## Screening films that contain arsenic for a target work function

To find which of 15 films that contain arsenic reaches a work function of 4.407 eV within 0.090 eV, candidates are calculated in turn with PBEsol in GPAW.

The table below gives the mean nearest-neighbour distance of each candidate, taken from earlier calculations.

| candidate | crystal structure | film | mean nearest-neighbour distance (Å) |
|---|---|---|---|
| Ta3As2P(010) | Imm2 | 5.1 Å | 2.518 |
| NbSiAs(100) | P4/nmm | 7.0 Å | 2.558 |
| NbAs(110) | I4_1md | 8.5 Å | 2.552 |
| BaPtAs(001) | P2_13 | 13.4 Å | 2.690 |
| SrAs(10-10) | P-62m | 14.3 Å | 2.814 |
| IrAs2(010) | P2_1/c | 12.2 Å | 2.407 |
| Cu2AsCl(11-20) | P3m1 | 8.3 Å | 2.256 |
| CaAs(10-10) | P-62m | 18.0 Å | 2.777 |
| CaPd2As2(100) | I4/mmm | 4.3 Å | 2.512 |
| BeGeAsP(11-20) | R3m | 5.6 Å | 2.220 |
| RuAsP(100) | Pmn2_1 | 7.3 Å | 2.309 |
| CaMnFeAs2(100) | I-4m2 | 3.8 Å | 2.449 |
| SrMn2As2(11-20) | P-3m1 | 7.9 Å | 2.499 |
| ZrAs2(001) | Pnma | 4.5 Å | 2.622 |
| BaAg2As2(100) | I4/mmm | 9.0 Å | 2.721 |

In earlier results for films that contain arsenic, candidates with a larger mean nearest-neighbour distance have mostly had a smaller work function. This is used here to narrow the choice.

We begin with BaPtAs(001), for which the calculation gives 3.309 eV. To raise the value toward the target, we move to a smaller mean nearest-neighbour distance with CaMnFeAs2(100), whose mean nearest-neighbour distance is 2.449 Å. Its result is 4.371 eV. That value is close enough to the target of 4.407 eV, so this crystal is the one sought.